Target: a band gap of 0.6 eV, within 0.1 eV. Candidates: 12 crystals that contain bismuth. Method: r2SCAN in the unnamed code, one calculation per candidate. Here is the shortest interatomic distance for each candidate, taken from earlier calculations.

```
candidate     structure  shortest distance (Å)
BiVO4            I4_1/a                   1.72
LuBi          rock salt                   3.10
RbBiF6              R-3                   2.01
Cs3Bi             Fm-3m                   4.06
Cs2AgBiF6         Fm-3m                   2.26
BiSeBr             Pnma                   2.73
BiF3          ReO3 type                   2.26
Cs2AgBiBr6        Fm-3m                   2.81
BiB         zinc blende                   2.38
InBi        zinc blende                   2.93
Ba2TaBiO6         Fm-3m                   1.99
Sr3BiN            Pm-3m                   2.61
```

The choice is guided by a trend seen earlier for crystals that contain bismuth: those with a larger shortest interatomic distance tend to have a smaller band gap. We start with BiVO4. Its band gap comes out at 2.5 eV. That is too high, so a crystal with a larger shortest interatomic distance is next: Sr3BiN, whose shortest interatomic distance is 2.61 Å. It gives 0.6 eV. This crystal meets the target, so the search is done.